**The band gap of MnS (R-3m) as a function of biaxial strain in the (0001) plane**

This search seeks the biaxial strain in the (0001) plane for which MnS (R-3m) has a band gap of 1.02 eV, with a tolerance of 0.02 eV. Each run is an r2SCAN calculation performed in VASP. The geometries were taken from an earlier relaxation with PBEsol. Calculations are available only at the following settings: -3.6, -2.4, -1.2 and 0 %.

The first run, at 0 %, gives 1.45 eV. The initial calculation was made at an extreme setting and produced a value above the target. This leaves only settings on one side, and the search proceeds to -1.2 %, for which the result is 1.32 eV. According to a linear estimate based on the last two runs, the target should be met at about -4.0 %. At -3.6 %, the nearest setting that can be used, the result is 1.03 eV. With this result inside the tolerance, the search is complete after three runs.

The table that follows lists each of the runs described above, ordered as they were performed.

```
strain (%),band gap (eV)
0,1.45
-1.2,1.32
-3.6,1.03
```